## Determination of the share of Te replaced by S that gave Cd4Te3Se (Amm2) the wanted lattice parameter c

The task was to find the share of Te replaced by S at which the lattice parameter c of Cd4Te3Se (Amm2) reached 12.4238 Å, within 0.0500 Å. This was determined with PET-OMAD-S calculations in UPET 0.3.1. Runs were possible only at 0, 33.3, 66.7 and 100 %.

The first run, at 100 %, gave 11.7756 Å. The initial setting was at one end of the range, and the result was too low. All remaining candidates lay on one side of it. The next run used 66.7 % and gave 12.1159 Å. By linear estimate from the two latest runs, the target lay near 37 %. The next run used 33.3 % and gave 12.4448 Å. The result met the target of 12.4238 Å within the tolerance, so no further runs were made.

All runs from the steps above were collected in the table below, earliest first.

| share replaced (%) | c (Å) |
|---|---|
| 100 | 11.7756 |
| 66.7 | 12.1159 |
| 33.3 | 12.4448 |